Calculations with PBE+D3(BJ) in VASP 6.6.1 were used to find, among 10 crystals that contain tungsten, one whose formation energy is -0.5063 eV/atom, within 0.0200 eV/atom. One candidate was calculated at a time.

For each candidate the volume per atom was known beforehand from earlier calculations, as shown in the following table.

| candidate | structure | volume per atom (Å³) |
|---|---|---|
| Nb2WSnSe8 | Imm2 | 22.075 |
| NbW3Se5S3 | Pm | 19.235 |
| TaWS4 | P-3m1 | 18.106 |
| NbWMo2S8 | Cm | 17.542 |
| TaW3SeS7 | P3m1 | 18.034 |
| Nb2W2TeSe7 | P3m1 | 21.008 |
| W2MoSeS5 | Cm | 17.736 |
| NbWTeS3 | Pmm2 | 19.667 |
| NbW2MoS8 | P3m1 | 17.630 |
| W3SnSe4S4 | Pmm2 | 20.121 |

In the search, use was made of earlier results for crystals that contain tungsten, which show that a higher formation energy is mostly found together with a larger volume per atom.

The first candidate taken was NbW3Se5S3, and its formation energy came out as -0.7616 eV/atom. To bring the result up, Nb2W2TeSe7 was taken next, as its volume per atom of 21.008 Å³ is larger. It gave -0.6296 eV/atom. Too low, so the search moved to a larger volume per atom, choosing Nb2WSnSe8 at 22.075 Å³. It gave -0.4990 eV/atom. The tolerance is met, so this is the crystal that was being looked for.